This memo reports a search for the thickness of a film with (110) faces at which MgSiN2 (I-42d) has an ionisation energy of 5.363 eV, to within 0.006 eV. All runs use PBEsol in Quantum ESPRESSO. Runs are available only at 4.9, 6.5, 8.1 and 9.8 Å.

First, at 9.8 Å: 5.374 eV.

Run one was made at the end of the range and returned too high a value. That leaves settings on one side only. 8.1 Å comes next and gives 5.360 eV.

That is within tolerance of the target, so the search stops here.